This entry identifies which of 8 crystals that contain magnesium has a minimum direct gap of 2.635 eV, within 0.080 eV. It calculates the minimum direct gap for one candidate at a time with PBE in GPAW 26.7.0.

For every candidate, the mean atomic mass is already known and appears in the table.

```
candidate    structure  mean atomic mass (u)
Mg3Zn4CdSe8         Pm                    67
Mg2ScVO6            Cc                    24
MgPb4Se2S3          Cm                   111
Mg5Zn2O7          C2/m                    26
Mg2SiSnAs4          C2                    62
Ca2Mg4Bi3As         Cm                    88
MgGeO3             R-3                    29
MgSe         rock salt                    52
```

For crystals that contain magnesium, earlier results link a higher mean atomic mass to a smaller minimum direct gap in most cases. The choice of the next candidate follows this trend.

1. The first candidate is Ca2Mg4Bi3As. Its minimum direct gap is 0.494 eV.
2. Since the value lies below the target, the search picks MgGeO3, whose mean atomic mass of 29 u is lower. It gives 3.791 eV.
3. A linear estimate from the last two results places the target near a mean atomic mass of 50 u. The closest candidate left is MgSe, at 52 u, which yields 2.428 eV.

After three runs, the search stops with no crystal found. The results and the guiding rule give the wanted crystal a mean atomic mass between 29 u and 52 u, yet none of the untried candidates lies there. MgSe comes closest, with 2.428 eV.